### Choosing the pressure that gives Ba2SrTi3O9 (Cmmm) its target minimum direct gap

The minimum direct gap of Ba2SrTi3O9 (Cmmm) is to be brought to 2.033 eV, within 0.005 eV, by choosing the pressure. Each run is a PW91 calculation in SIESTA. The available settings are 0, 5, 10 and 20 GPa. Runs cannot be performed anywhere else.

Starting at 0 GPa, the calculation gives 1.930 eV. Since the first run was already at an end of the range and came out too low, all remaining settings lie on one side. 5 GPa is next and gives 1.965 eV. A straight line through the last two runs reaches the target at about 14.7 GPa. The nearest available setting is 10 GPa, which gives 1.994 eV. Linearly, the target would lie at about 16.7 GPa. The closest setting available is 20 GPa. It gives 2.033 eV. That lies within the tolerance, and the search is complete after four runs.

The runs described above are collected in the following table, in the order they were performed.

```
pressure (GPa)  minimum direct gap (eV)
0                                 1.930
5                                 1.965
10                                1.994
20                                2.033
```